The target is a maximum gap near the Fermi level of 5.075 eV, within 0.200 eV, among 13 point defects in crystals that contain aluminium. We evaluate the candidates singly with HSE06 in VASP 6.6.1. Each candidate already has a calculated change in volume per atom, shown in the table.

| candidate | crystal structure | defect | change in volume (%) |
|---|---|---|---|
| AlCdAsSe | R3m | Sn-doped, cell of 28 atoms | 2.93 |
| AlAgS2 | P3m1 | 25% Se | 4.08 |
| MgAl2O4 | spinel | 12.5% Se | 11.78 |
| Al2O3 | R-3c | P-doped, cell of 40 atoms | 2.24 |
| AlAs | zinc blende | 6.25% Bi | 2.02 |
| Sr2TaAlO6 | Fm-3m | 16.7% S | 29.52 |
| AlAgO2 | P6_3/mmc | Pb-doped, cell of 32 atoms | 6.76 |
| Al4CO4 | Cmc2_1 | 12.5% S | 5.27 |
| Mg2AlAgTe4 | I-42m | Sb-doped, cell of 40 atoms | 0.12 |
| AlP | zinc blende | Sb-doped, cell of 54 atoms | 1.38 |
| AlCuO2 | P6_3/mmc | Pd-doped, cell of 32 atoms | 0.60 |
| AlF3 | R-3c | O-doped, cell of 32 atoms | 0.21 |
| AlInAs2 | P3m1 | Si-doped, cell of 36 atoms | 0.10 |

The search draws on earlier results for point defects in crystals that contain aluminium, in which the maximum gap near the Fermi level is mostly larger where the change in volume per atom is larger. The first candidate is O-doped AlF3, and its maximum gap near the Fermi level comes out as 4.818 eV. Since the value lies below the target, we choose a larger change in volume per atom and calculate Sb-doped AlP (1.38 %), which gives 2.133 eV. With Sb-doped AlP, the value moves away from the target despite the rule of thumb. The change in volume per atom is thus not the only factor, and we go on. Since the value lies below the target, we choose a larger change in volume per atom and calculate MgAl2O4 with 12.5% Se (11.78 %), which gives 3.623 eV. The value falls short, so we move to Sr2TaAlO6 with 16.7% S, with a larger change in volume per atom of 29.52 %. It returns 5.130 eV. The search therefore ends with this crystal after four runs.